### Determination of the biaxial strain in its plane at which Bi2Te2Se (single layer) attains a specified mean nearest-neighbour distance

Calculations with PBEsol in GPAW are used to establish the biaxial strain in its plane that gives Bi2Te2Se (single layer) a mean nearest-neighbour distance of 3.0172 Å, to within 0.0020 Å. No settings other than -2, -1, 0, +1 and +2 % are available for runs.

The first run, at 0 %, gives 3.0336 Å. So far the value is too high. It is known that stretching a crystal usually moves its atoms apart, and the search is therefore moved to -2 %, where 3.0173 Å results. The result agrees with the target, 3.0172 Å, to within the tolerance. The search is therefore stopped.